Finding the shear strain between [010] and [100] that gives GeO2 (Pbcn) a chosen mean nearest-neighbour distance

We want the mean nearest-neighbour distance of GeO2 (Pbcn) to come to 1.857 Å, give or take 0.001 Å, by changing the shear strain between [010] and [100]. Each run is a calculation with r2SCAN+D3(BJ)-ATM in the unnamed plane-wave code. Only the following settings are available for runs: 0, +1.5, +3 and +4.5 %.

At 0 %, the starting point, the result is 1.863 Å. The result at the extreme setting exceeds the target, which leaves settings on a single side. Of these, +1.5 % is the next to run, and it returns 1.861 Å. A straight line through the last two runs reaches the target at about +4.5 %. The nearest available setting is +4.5 %, which gives 1.852 Å. If the value changes linearly, the target lies at about +2.8 %. So we take +3 %, the nearest setting, and find 1.857 Å. We have reached the target of 1.857 Å within the tolerance, which ends the search.